Setting the effective hole mass of HfTi2SiO8 (Pmmm) by varying the pressure

We search for the pressure at which the effective hole mass of HfTi2SiO8 (Pmmm) equals 2.231 mₑ within 0.009 mₑ, using PBE in CP2K 2026.2. Runs can only be done at 0, 2.5, 5 and 7.5 GPa. Nothing in between is available.

The search begins at 2.5 GPa, with a result of 2.295 mₑ. This is too high, and a single run does not show which way to go. A second run at 7.5 GPa gives 2.188 mₑ.

The linear estimate from the last two runs puts the target near 5.5 GPa. We run at 5 GPa, the closest setting, and obtain 2.237 mₑ. The target of 2.231 mₑ is met within the tolerance, and the search finishes after three runs.

Each run described in this section is given in the table, ordered by when it was made.

```
pressure (GPa)  hole mass (mₑ)
2.5                      2.295
7.5                      2.188
5                        2.237
```